# Setting the biaxial strain in the (001) plane for a target strain normal to the plane in Pb6Te5O (C2/m)

The task is to find the biaxial strain in the (001) plane at which Pb6Te5O (C2/m) has a strain normal to the plane of 0.638 %, within 0.100 %. Calculations with PBE, run in GPAW 26.7.0, provide the answer. The available runs cover -2.4, -1.2, +1.2 and +2.4 % and nothing in between.

The search opens at +2.4 %, where the result is -1.253 %.

It is known that a crystal that is stretched in a plane usually gets thinner across it. With the current value too low, the search moves to +1.2 % and obtains -0.625 %.

The last two results, joined by a straight line, suggest about -1.2 %. At -1.2 %, the nearest setting on offer, the value is 0.667 %.

This result falls inside the tolerance, and the search stops here.

The table below lists every run described above, in the order in which it was made.

| strain (%) | normal strain (%) |
|---|---|
| 2.4 | -1.253 |
| 1.2 | -0.625 |
| -1.2 | 0.667 |